Using PET-OMat-S in UPET, I search for the biaxial strain in the (110) plane that gives TiVO4 (I-4m2) a volume per atom of 11.358 Å³, with a tolerance of 0.030 Å³. In this workflow I am limited to the settings -2.4, -1.2, 0, +1.2 and +2.4 %.

At 0 %, the first calculation yields 11.610 Å³. The value so far is too high. Since stretching a crystal usually gives it more volume, I moved to −1.2 %, which gave 11.480 Å³. A straight line through the last two runs reaches the target at about −2.3 %. The nearest available setting is −2.4 %, which gives 11.350 Å³. With that, the target is met and no further runs are needed.